**Shear strain between [11-20] and [1-100] required for a target minimum direct gap of SiC (wurtzite)**

Target: a minimum direct gap of 3.674 eV for SiC (wurtzite), within 0.010 eV, set by shear strain between [11-20] and [1-100]. Runs use PBEsol in VASP. The accessible settings are limited to 0, +2.25, +4.5 and +6.75 %.

At 0 %, the first result is 3.848 eV. Since the first run, at an extreme setting, came out too high, only the settings on one side remain. Setting +2.25 % follows and gives 3.763 eV.

The last two runs, joined by a straight line, reach the target at about +4.6 %. The run at +4.5 %, the nearest setting, yields 3.678 eV. The result is within the tolerance, so the search stops here, after three runs.